Which of 15 crystals of three elements reaches an elastic constant C12 of 42.33 GPa within 5.00 GPa? I address this with PBEsol calculations in VASP, one candidate after another.

For each candidate, earlier calculations provide the volume per atom, which I list below.

| candidate | structure | volume per atom (Å³) |
|---|---|---|
| TiAlIr | I4mm | 14.684 |
| GaFe3C | Pm-3m | 10.289 |
| KNbO3 | cubic perovskite | 12.667 |
| BaZn2P2 | I4/mmm | 20.632 |
| LaScO3 | cubic perovskite | 13.078 |
| SrGeSn | P-6m2 | 28.539 |
| CuBSe2 | I-42d | 16.606 |
| MgNi3O4 | Pm-3m | 8.835 |
| MgZnSe2 | P-6m2 | 23.198 |
| ZnCdSe2 | P3m1 | 25.235 |
| TiTaSi2 | P-6m2 | 15.124 |
| Rb3BrO | Pm-3m | 32.401 |
| SrCd2Si2 | I4/mmm | 21.932 |
| NaMgBi | P4/nmm | 28.477 |
| Na2ZnGe | F-43m | 18.959 |

For crystals of three elements, earlier results indicate that the elastic constant C12 is mostly lower where the volume per atom is larger. This guides my choice.

1. For the first candidate, TiTaSi2, the calculation gives 144.89 GPa.
2. Too high. A crystal with a larger volume per atom comes next, namely Rb3BrO at 32.401 Å³, which gives 6.91 GPa.
3. The last two results, joined by a straight line, place the target at a volume per atom of roughly 27.966 Å³. I take NaMgBi, whose volume per atom of 28.477 Å³ is closest, and obtain 6.66 GPa.
4. The result for NaMgBi moved away from the target, against the rule of thumb, so the volume per atom is not all that matters. With the result below the target, I move to MgZnSe2, whose volume per atom of 23.198 Å³ is smaller. The calculation gives 65.04 GPa.
5. From a linear estimate based on the last two results, I expect the target near a volume per atom of 25.252 Å³. The nearest remaining candidate is ZnCdSe2, at 25.235 Å³, which yields 44.19 GPa.

The value agrees with 42.33 GPa within the tolerance, so this crystal is the answer to the search.